The task was to determine at which pressure CrAl3O6 (R3) has a lattice parameter a of 4.7773 Å to within 0.0020 Å. I answered it with rigid-ion Morse runs in LAMMPS. The available settings are limited to 0, 1.5, 3 and 6 GPa, and I have no runs at any other value.

I began with a run at 0 GPa, which gave 4.7854 Å. The last value was too high. Because pressure usually shortens the lattice parameters, I chose 3 GPa for the next run, and it gave 4.7687 Å.

From a straight line through the last two runs I expected the target near 1.5 GPa. The run at 1.5 GPa, the nearest setting, gave 4.7770 Å. The result lies within the tolerance of the target, so no further runs are needed.